## Locating the strain along [110] under uniaxial stress at which NiSi2 (fluorite) reaches the wanted maximum zone-centre phonon frequency without LO shift

We look for the strain along [110] under uniaxial stress that gives NiSi2 (fluorite) a maximum zone-centre phonon frequency without LO shift of 283.04 cm⁻¹, to within 1.00 cm⁻¹, using MACE-MPA-0 in MACE. We can run the calculations only at -2.25, -1.5, -0.75 and 0 %.

We begin with −1.5 %, which yields 280.77 cm⁻¹.

Too low so far, and the direction is unclear from a single run. We add a run at 0 %: 268.89 cm⁻¹.

The last change takes us further off. A run at −2.25 %, on the other side, yields 285.93 cm⁻¹.

Neither −2.25 % nor −1.5 % gives a result within the tolerance of the target value, although 283.04 cm⁻¹ lies between them and the two settings are neighbours. −1.5 % is closer, at 280.77 cm⁻¹. Drawing a straight line between the two results, the target falls at about −1.83 %.